**Finding the biaxial strain in the (001) plane that gives NiCuPtMo9 (P4mm) the density I want**

The question is at which biaxial strain in the (001) plane the density of NiCuPtMo9 (P4mm) reaches 10.95 g/cm³, within 0.01 g/cm³, and MACE-MPA-0 calculations in MACE 0.3.16 are used to find it. Only 0, +0.8, +1.6 and +2.4 % are available as settings for the runs.

The search begins at +1.6 %, which gives 10.89 g/cm³.
At this point the result is too low. We know that stretching a crystal usually lowers its density, so the search moves to +0.8 %, and that run gives 10.92 g/cm³.
From a straight line through the last two runs, the target should be met at around 0.00 %. The closest setting is 0 %, and it gives 10.95 g/cm³.
That is within the tolerance of the target, so the search stops here.